Problem: at which share of B replaced by Al does the lattice parameter c of B2SbAs (R3m) reach 38.0272 Å, within 0.3000 Å? Calculations with r2SCAN in VASP 6.6.1 answer this. Only the following settings are available for calculation: 0, 25, 50, 87.5 and 100 %.

The search begins at 87.5 %, where the value is 40.5960 Å.

The value lies above the target. With only one run, the direction is unknown, so 100 % is tried next. It yields 41.1805 Å.

A straight line through the last two runs reaches the target at about 33 %. The nearest available setting is 25 %, which gives 36.8470 Å.

From the last two runs, a straight line puts the target near 45 %. Taking the closest setting, 50 %, gives 38.2062 Å.

The tolerance is met, so no further run is needed.